The goal is a volume per atom of 10.92 Å³, within 0.60 Å³, and the candidates are 10 crystals that contain gallium. Calculations with PET-OMat-S+D3(BJ) in UPET are done for one candidate at a time. Each candidate's mean atomic mass is already available and is shown in the table below.

<table>
<tr><th>candidate</th><th>mean atomic mass (u)</th></tr>
<tr><td>Ga4InAsP4 (I-4)</td><td>59</td></tr>
<tr><td>ZnAlGaO4 (Imma)</td><td>32</td></tr>
<tr><td>AlGa2N3 (Cmc2_1)</td><td>35</td></tr>
<tr><td>Ga3InAs4 (Cm)</td><td>78</td></tr>
<tr><td>GaInO3 (R3c)</td><td>47</td></tr>
<tr><td>GaSe (R3m)</td><td>74</td></tr>
<tr><td>GaInAsP (Cm)</td><td>73</td></tr>
<tr><td>LiGaS2 (R3m)</td><td>35</td></tr>
<tr><td>Ga2TeSe (P-3m1)</td><td>87</td></tr>
<tr><td>AlGa3Bi2Sb2 (C2)</td><td>112</td></tr>
</table>

Earlier results for crystals that contain gallium show that those with a higher mean atomic mass mostly have a larger volume per atom. This guides the choice of candidates.

1. The first candidate is GaSe, and its volume per atom comes out at 24.48 Å³.
2. This is too high, so the next candidate has a lower mean atomic mass: ZnAlGaO4, whose mean atomic mass is 32 u. It gives 10.09 Å³.
3. Since the value is too low, the next choice is AlGa2N3, with a higher mean atomic mass of 35 u. The result is 11.13 Å³.

This is the crystal the search was looking for.